For Ba4SrZr5O15 (Cmmm), at which biaxial strain in the (001) plane does the density come to 5.882 g/cm³ within 0.010 g/cm³? This is settled by rigid-ion Morse calculations in LAMMPS. Worth bearing in mind that runs are limited to 0, +0.75, +1.5 and +2.25 %.

A first calculation at 0 % comes out at 6.024 g/cm³. Current result too high. Physically, stretching a crystal usually lowers its density. That points towards +1.5 %, which returns 5.883 g/cm³. Inside the tolerance, so no further runs are needed. Two runs in all.